Our goal is a formation energy of -1.814 eV/atom, within 0.070 eV/atom, and the candidates are 11 crystals that contain iodine. Each is calculated separately with r2SCAN using the unnamed code. Each candidate's mean nearest-neighbour distance is available from earlier calculations, and the table that follows sets these values side by side.

| candidate | structure | mean nearest-neighbour distance (Å) |
|---|---|---|
| Na3SI | Pm-3m | 2.86 |
| Ta2I | C2/m | 2.73 |
| Cs2PtI2Cl2 | Cmmm | 2.76 |
| RbPbI3 | cubic perovskite | 3.43 |
| Bi4AsIO4 | C2/m | 2.42 |
| Sc8P3I3 | C2/m | 2.69 |
| ZnCdIN | R3m | 2.46 |
| Rb2Pb2IBr2Cl3 | Pmm2 | 3.06 |
| Cs2LiLaI6 | Fm-3m | 3.27 |
| K2Na2I2O | I4/mmm | 2.60 |
| CsKGe2I6 | R3m | 2.99 |

Since earlier results for crystals that contain iodine show that a larger mean nearest-neighbour distance mostly goes with a lower formation energy, the mean nearest-neighbour distance of each candidate serves as a guide in choosing which one to try.

For the first candidate, CsKGe2I6, the formation energy is found to be -1.025 eV/atom. That result is too high, so a crystal with a larger mean nearest-neighbour distance comes next: Cs2LiLaI6, whose mean nearest-neighbour distance is 3.27 Å. It gives -1.861 eV/atom. With that, the search is over, since this crystal matches the target within the tolerance after two runs.